### Finding the strain along [001] under uniaxial stress at which PdPtTe4 (P2_1/c) has the volume per atom we want

The goal is a volume per atom of 23.68 Å³ for PdPtTe4 (P2_1/c), within 0.02 Å³. We look for the strain along [001] under uniaxial stress that gives it. The runs use LDA in SIESTA 5.4.2. There are runs at -2.4, -1.2, 0, +1.2 and +2.4 %. Those are the only settings we can use.

We start at 0 %. The result is 23.84 Å³.

Right now we are too high. From physics, stretching a crystal usually gives it more volume. So the next run should use -2.4 %. That run gives 23.68 Å³. This is close enough to 23.68 Å³. We are done, after two runs.